### Screening crystals that contain gallium for a target band gap

Calculations with rev-vdW-DF2 in CP2K 2026.2 are carried out on 14 crystals that contain gallium, one at a time, to find one with a band gap of 1.0 eV, within 0.1 eV. The atomic positions and cell parameters were fixed at the result of a preceding relaxation with PBEsol. Each candidate is listed below together with its mean atomic mass, which is already known.

| candidate | mean atomic mass (u) |
|---|---|
| LaGaO3 (R-3c) | 51.3 |
| Nb2GaC (P6_3/mmc) | 66.9 |
| Sc2AlGa2N5 (R3m) | 32.6 |
| ScGaO3 (Cm) | 32.5 |
| Ga4SbAs2P (Cm) | 72.7 |
| Al2GaIn3N6 (Cm) | 46.0 |
| Ga2SeS2 (Cc) | 56.5 |
| ScAlGaInO6 (R3) | 35.2 |
| GaAuTeSe (P4mm) | 118.3 |
| Ga4Pt (Ccce) | 94.8 |
| GaIn3Te4 (P-1) | 115.6 |
| LuAlGa2S6 (R3) | 53.4 |
| YScGa2N4 (R-3m) | 41.2 |
| Al2GaAs2P (Imm2) | 50.8 |

Earlier results for crystals that contain gallium show that those with a higher mean atomic mass mostly have a smaller band gap. This relation is used to guide the choice of candidates. The search begins with ScAlGaInO6. Its band gap is calculated to be 3.1 eV. Since the result exceeds the target, the next candidate should have a higher mean atomic mass. Ga4Pt, at 94.8 u, is selected and yields 0.0 eV. On a linear estimate from the last two results, the target corresponds to a mean atomic mass of about 75.6 u. The candidate nearest to this is Ga4SbAs2P, at 72.7 u, and the calculation gives 0.0 eV. The value lies below the target. The search therefore moves to LaGaO3, whose mean atomic mass of 51.3 u is lower, and obtains 3.6 eV. A linear estimate from the two most recent results puts the target near a mean atomic mass of 66.8 u. The nearest remaining candidate is Nb2GaC (66.9 u), which yields 0.0 eV. A straight line through the last two results places the target at a mean atomic mass of about 62.6 u. Of the remaining candidates, Ga2SeS2 comes closest, at 56.5 u, and gives 1.0 eV. With this result the search is complete after six runs. The crystal matches 1.0 eV within the tolerance.